Here we look for the biaxial strain in the (001) plane at which the density of SiGe3 (P2_1/m) equals 4.98 g/cm³, within 0.01 g/cm³, based on LDA calculations in CP2K 2026.2. Runs are available only at the following settings: -2, -1, 0, +1 and +2 %.

At 0 %, the starting point, the result is 4.82 g/cm³. So far the result is too low. It is known that stretching a crystal usually lowers its density, which points the search toward -2 %. That run gives 4.97 g/cm³. That is within the tolerance, so the search ends here.